Target mean nearest-neighbour distance for Hf2NbN3 (Immm): search over the thickness of a film with (001) faces

This page records a search for the thickness of a film with (001) faces that gives Hf2NbN3 (Immm) a mean nearest-neighbour distance of 2.1651 Å, within 0.0002 Å. All runs were made with PBEsol in VASP. Runs can be performed at the following settings only: 4.7, 9.5, 14.2 and 19 Å.

The search is started at 14.2 Å, where 2.1849 Å results.

This is too high, and with one run it is not yet known which way to go. A second run is made at 9.5 Å, giving 2.1655 Å.

The value moved toward the target without reaching it. Going further, to 4.7 Å, gives 2.1651 Å.

This result is accepted, as it falls within the tolerance of the target. The search required three runs.

All runs described above are listed in the table below, in the order in which they were carried out.

```
thickness (Å)  mean nearest-neighbour distance (Å)
14.2                                        2.1849
9.5                                         2.1655
4.7                                         2.1651
```